# Adjusting the pressure until Cs2IF (R-3m) has the required mean nearest-neighbour distance

Goal: find the pressure at which Cs2IF (R-3m) has a mean nearest-neighbour distance of 3.065 Å (±0.010 Å). All runs used PBE in Quantum ESPRESSO. Runs are only available at 0, 1.5, 3, 4.5 and 6 GPa.

The first run, at 0 GPa, gives 3.346 Å. The value is too high, and since pressure usually brings the atoms closer together, the next run uses 1.5 GPa. It gives 3.233 Å. Correct direction, too small a step. Next run at 3 GPa: 3.158 Å. Drawing a straight line through the last two results gives about 4.9 GPa. At 4.5 GPa, the closest setting, the result is 3.102 Å. A linear estimate from the last two runs points to about 5.5 GPa, so I ran the nearest setting, 6 GPa: 3.058 Å. This is within the tolerance, and the search is done.